At which pressure does the mean nearest-neighbour distance of GaIn3TeSe3 (P3m1) reach 2.6333 Å, within 0.0010 Å? This is answered by calculations with PBE+D3(BJ) in GPAW 26.7.0. The admissible settings are 0, 0.5, 1 and 2 GPa, and no values between them are computed.

The first run, at 0 GPa, gives 2.6443 Å.

Result so far: too high. Physical basis for the next step: pressure usually brings the atoms closer together. Next setting: 0.5 GPa, giving 2.6374 Å.

A straight line through the last two runs reaches the target at about 0.80 GPa. The nearest available setting is 1 GPa, which gives 2.6310 Å.

The search ends without a match. Between the neighbouring settings 0.5 GPa and 1 GPa the result passes the target of 2.6333 Å, yet both results lie outside the tolerance. 1 GPa comes closest, at 2.6310 Å. Linear interpolation puts the target at about 0.82 GPa.

In order of execution, the runs described above are as follows.

| pressure (GPa) | mean nearest-neighbour distance (Å) |
|---|---|
| 0 | 2.6443 |
| 0.5 | 2.6374 |
| 1 | 2.6310 |